This section searches 13 crystals that contain platinum for a maximum zone-centre phonon frequency without LO shift of 148 cm⁻¹ ± 8 cm⁻¹. Calculations use PBEsol in VASP, one candidate at a time. The table lists the mean nearest-neighbour distance of every candidate, taken from earlier calculations.

<table>
<tr><th>candidate</th><th>structure</th><th>mean nearest-neighbour distance (Å)</th></tr>
<tr><td>PtRhSi</td><td>half-Heusler</td><td>2.4256</td></tr>
<tr><td>PtGe2</td><td>fluorite</td><td>2.5970</td></tr>
<tr><td>GdPtSb</td><td>half-Heusler</td><td>2.8443</td></tr>
<tr><td>CuPtSn2</td><td>P-3m1</td><td>2.6580</td></tr>
<tr><td>TaPtSi</td><td>half-Heusler</td><td>2.5751</td></tr>
<tr><td>MnPtSn</td><td>half-Heusler</td><td>2.6493</td></tr>
<tr><td>Ti4PdPt3Sn4</td><td>P-43m</td><td>2.6461</td></tr>
<tr><td>Tl2PtCl6</td><td>Fm-3m</td><td>2.5601</td></tr>
<tr><td>PdPtGe</td><td>Amm2</td><td>2.5026</td></tr>
<tr><td>PtRh</td><td>R-3m</td><td>2.7195</td></tr>
<tr><td>LiPt</td><td>CsCl type</td><td>2.5187</td></tr>
<tr><td>PtRhIr2</td><td>I4/mmm</td><td>2.7128</td></tr>
<tr><td>NbCu2Pt</td><td>P4/mmm</td><td>2.6508</td></tr>
</table>

In earlier results for crystals that contain platinum, mean nearest-neighbour distance and maximum zone-centre phonon frequency without LO shift mostly move in opposite directions: a larger mean nearest-neighbour distance means a lower maximum zone-centre phonon frequency without LO shift. This informs which candidate is tried. The search starts with PtRhIr2, which gives 210 cm⁻¹. Above target. A candidate with a larger mean nearest-neighbour distance is taken: GdPtSb, mean nearest-neighbour distance = 2.8443 Å, giving 152 cm⁻¹. The result matches 148 cm⁻¹, so this crystal is the one sought. The search ends after two runs.